## Selecting from crystals of space group R-3m by elastic constant C11

SevenNet-0 calculations in SevenNet 0.13.0, one candidate at a time, are used to find which of 8 crystals of space group R-3m has an elastic constant C11 of 356 GPa to within 7 GPa. Each candidate's volume per atom is already known from earlier calculations, as listed below.

```
candidate   volume per atom (Å³)
CrMoC2                     9.638
Mg4Zn3O7                   9.878
Ba4ZnCdSn2                37.988
LaY4As5                   25.787
ErTaS2O2                  15.881
MnCuS2                    15.178
NaCu3O2                   14.685
Hf5Al2C3                  16.059
```

In earlier results for crystals of space group R-3m, volume per atom and elastic constant C11 mostly move in opposite directions: a larger volume per atom goes with a lower elastic constant C11. The next candidate is chosen on that basis.

The search starts at LaY4As5, which gives an elastic constant C11 of 112 GPa.

Below target. Next is CrMoC2, with a smaller volume per atom of 9.638 Å³: 354 GPa.

The result is close enough to 356 GPa, and the search ends with this crystal.